The aim is to find, among 16 crystals that contain indium, one with a bulk modulus of 50.62 GPa (tolerance 6.00 GPa). Each candidate is calculated in turn with SevenNet-l3i5 in SevenNet 0.13.0.

Earlier calculations give the volume per atom of each candidate:

| candidate | volume per atom (Å³) |
|---|---|
| AlGa2InSb2AsP (Cm) | 27.14 |
| AlGa3In2N6 (P31m) | 12.85 |
| In2NiPdSn4 (P-3m1) | 24.01 |
| Sc2AlInO6 (P-6m2) | 12.03 |
| AlInCu3O6 (R3m) | 11.70 |
| AlInO3 (R-3c) | 10.26 |
| Ca2In2O5 (Pmm2) | 16.10 |
| YSc2In2N5 (P-1) | 12.86 |
| Zn2Al2GaInO8 (C2/m) | 10.88 |
| Ga3InO6 (R3) | 10.81 |
| In2CdTe2Se2 (C2) | 34.06 |
| AlInO3 (cubic perovskite) | 10.27 |
| Ga6InSb5P2 (R3m) | 27.51 |
| In2Pd3PCl (R3m) | 19.35 |
| ScGa2InS6 (P-3m1) | 21.37 |
| AlInCu2O4 (P-3m1) | 12.15 |

Among crystals that contain indium, a larger volume per atom has mostly gone with a lower bulk modulus in earlier results. The choice follows this.

The first candidate is Ca2In2O5, with a bulk modulus of 83.97 GPa. Since the value is too high, we pick In2Pd3PCl with its larger volume per atom (19.35 Å³) and obtain 64.05 GPa. A straight line through the last two results puts the target at a volume per atom of about 21.54 Å³. Closest among those left is ScGa2InS6 (21.37 Å³), which gives 74.44 GPa. ScGa2InS6 took the value further from the target despite its volume per atom, so the rule of thumb has limits here. We continue. Since the value is too high, we pick In2NiPdSn4 with its larger volume per atom (24.01 Å³) and obtain 54.74 GPa. This lies close enough to the target of 50.62 GPa, which makes this crystal the answer.